## Tuning the lattice parameter a of AlIn3SbP3 (Amm2) by varying the share of P replaced by As

This section finds the share of P replaced by As that gives AlIn3SbP3 (Amm2) a lattice parameter a of 4.22 Å, within 0.01 Å. All runs used PET-MAD-S 1.6 as implemented in UPET. Only 0, 33.3, 66.7, 83.3 and 100 % are available as settings for the runs.

A first calculation at 83.3 % yields 4.31 Å. This is too high. To find the direction, we made a second run at 100 %, which gives 4.33 Å. A straight line through the last two runs points to about 8 %. The run at 0 %, the nearest setting, gives 4.22 Å. The result is close enough to 4.22 Å, so no further runs were needed.